Substitution energy across aluminium-doped crystals that contain nickel and choice of a crystal with the wanted value

Calculations with PBEsol (unnamed code) were run on one candidate after the other to find which of 13 aluminium-doped crystals that contain nickel has a substitution energy of −0.9 eV, with a tolerance of 0.2 eV. Earlier calculations provide the change in volume per atom of each candidate, as given in the table below.

```
candidate   crystal structure                      defect  change in volume (%)
ZnNi3O4                  R-3m  Al-doped, cell of 32 atoms                 0.298
FeCoNi                   Imm2  Al-doped, cell of 27 atoms                 0.483
CoNi2Si6                 Immm  Al-doped, cell of 36 atoms                 0.434
FeCoNiPt                 Pmmm  Al-doped, cell of 32 atoms                 0.605
Ni3IrSi3Ge                 Pm  Al-doped, cell of 32 atoms                 0.337
Fe2Ni                    Immm  Al-doped, cell of 27 atoms                 0.311
LiNi2P2                I4/mmm  Al-doped, cell of 25 atoms                 0.481
Ni4Si3Ge                   R3  Al-doped, cell of 32 atoms                −0.613
FeCo3Ni3Pt              P-4m2  Al-doped, cell of 32 atoms                 0.552
Sr2Ni2SiGe               Pmm2  Al-doped, cell of 24 atoms                 0.691
In2Ni3Se2                R-3m  Al-doped, cell of 28 atoms                 1.959
MnNiHO3                Cmc2_1  Al-doped, cell of 24 atoms                −0.911
FeNi4Pd2Pt               P4mm  Al-doped, cell of 32 atoms                −0.677
```

For aluminium-doped crystals that contain nickel, earlier results indicate that the substitution energy is mostly higher where the change in volume per atom is larger. This relation was used to choose candidates. Calculation starts with Al-doped ZnNi3O4, which gives −4.2 eV. Since the value falls short, a candidate with a larger change in volume per atom comes next. That is Al-doped In2Ni3Se2 (1.959 %), which gives 0.3 eV. Too high. A crystal with a smaller change in volume per atom is chosen, Al-doped Sr2Ni2SiGe (0.691 %), and gives 0.9 eV. This step, to Al-doped Sr2Ni2SiGe, took the result away from the target despite the rule of thumb, and the change in volume per atom is therefore not all that matters. As the value is above the target, Al-doped Fe2Ni is chosen next for its smaller change in volume per atom of 0.311 %, and it gives −0.8 eV. This matches −0.9 eV within the tolerance, and the search ends with this crystal.